We looked among 11 crystals of space group P-4m2 that contain nitrogen for one whose shear modulus came to 58.0 GPa, within 4.0 GPa, calculating one candidate after another with PBEsol in VASP 6.6.1.

Below are the candidates together with their mean nearest-neighbour distance, as found in earlier calculations.

| candidate | mean nearest-neighbour distance (Å) |
|---|---|
| InAlN2 | 1.9751 |
| ScAl2Ga3N6 | 1.9390 |
| AlBN2 | 1.6926 |
| Al2Ga3InN6 | 1.9423 |
| KTiCuN2 | 2.1643 |
| LiAgSnN2 | 2.1578 |
| InBN2 | 1.7761 |
| AlInB2N4 | 1.7318 |
| AlGa3As2N2 | 2.1430 |
| In2PN | 2.2944 |
| HfMoN2F2 | 2.1432 |

For crystals of space group P-4m2 that contain nitrogen, earlier results suggested that a larger mean nearest-neighbour distance usually meant a lower shear modulus, so the search followed that lead.

The first candidate was ScAl2Ga3N6, with a shear modulus of 78.4 GPa.

Too high, and the search moved to a larger mean nearest-neighbour distance, choosing InAlN2 (1.9751 Å), which gave 78.7 GPa.

InAlN2 went against the rule of thumb and moved the result away from the target. Other factors besides the mean nearest-neighbour distance were at work, and the search continued. Since the value was above the target, AlGa3As2N2 was tried next, with a larger mean nearest-neighbour distance of 2.1430 Å. The result was 59.9 GPa.

The match was close enough to 58.0 GPa, and the search among the crystals ended with this one.